Search over strain along [110] under uniaxial stress for TaMnAlCo (F-43m): the density should come to 10.134 g/cm³ within 0.008 g/cm³. Calculations: PW91, VASP 6.6.1. Runs are limited to -0.75, 0, +0.75 and +1.5 %.

Run 1 at 0 % yields 10.188 g/cm³. Current value: too high. It is known that stretching a crystal usually lowers its density. This points to +1.5 % as the next setting, and it gives 10.112 g/cm³.

A straight line through the last two runs reaches the target at about +1.07 %. Nearest available setting: +0.75 %, giving 10.151 g/cm³. The search ends without a match. +0.75 % and +1.5 % are neighbours among the available settings, and their results bracket 10.134 g/cm³ without either falling within the tolerance. Closest is +0.75 %, with 10.151 g/cm³. Linear interpolation puts the target at about +1.08 %.